Which of 9 crystals that contain antimony has a bulk modulus of 50 GPa, within 2 GPa? We calculate the bulk modulus one candidate at a time with MACE-MPA-0 in MACE 0.3.16. Below is the mean nearest-neighbour distance of each candidate, as found in earlier calculations.

| candidate | structure | mean nearest-neighbour distance (Å) |
|---|---|---|
| In2SbAs | P4/nmm | 2.84 |
| CaAlCuSb2 | P3m1 | 2.75 |
| Al4InSb4As | R3m | 2.64 |
| Ga3B2SbAs3N3 | P31m | 1.93 |
| Al6Sb3AsP2 | P31m | 2.47 |
| In5SbP4 | I-4 | 2.61 |
| Mn3Cu3SbP2 | P-6 | 2.43 |
| GaPd2Sb | Pmn2_1 | 2.61 |
| InNi2Sb | Pmn2_1 | 2.60 |

Among crystals that contain antimony, a larger mean nearest-neighbour distance has mostly gone with a lower bulk modulus in earlier results. We use that to guide the choice. We start with Al6Sb3AsP2, which gives a bulk modulus of 68 GPa. Being too high, this points towards a larger mean nearest-neighbour distance. The candidate CaAlCuSb2, with a mean nearest-neighbour distance of 2.75 Å, gives 45 GPa. Following a straight line through the two latest results, we aim for a mean nearest-neighbour distance of about 2.69 Å. That points to Al4InSb4As (2.64 Å), which gives 50 GPa. That matches the target of 50 GPa, and the search ends after three runs.